The task was to determine at which biaxial strain in the (001) plane GaInSbP (Pm) has a density of 5.02 g/cm³ to within 0.01 g/cm³. I answered it with SevenNet-0 runs in SevenNet. I can only run calculations at the following settings: -1.5, -0.75, 0, +0.75 and +1.5 %.

I began with a run at -1.5 %, which gave 5.06 g/cm³. The value so far is too high. Since stretching a crystal usually lowers its density, I moved to 0 %, which gave 4.98 g/cm³. The linear estimate from the two latest runs is -0.75 %. Taking the nearest setting, -0.75 %, I obtained 5.02 g/cm³. The result lies within the tolerance of the target, so no further runs are needed.